Biaxial strain in the (001) plane needed for a given density in Rb2KInF6 (Fm-3m)

For Rb2KInF6 (Fm-3m), the biaxial strain in the (001) plane is sought at which the density comes to 3.48 g/cm³ (within 0.01 g/cm³). The runs use SevenNet-l3i5 in SevenNet. Only the settings 0, +1.2, +2.4 and +3.6 % are available for runs.

At +1.2 % the first run gives 3.55 g/cm³. +2.4 % is chosen next, because the value is too high and stretching a crystal usually lowers its density. It gives 3.48 g/cm³. This matches the target of 3.48 g/cm³ within the tolerance, so the search ends after two runs.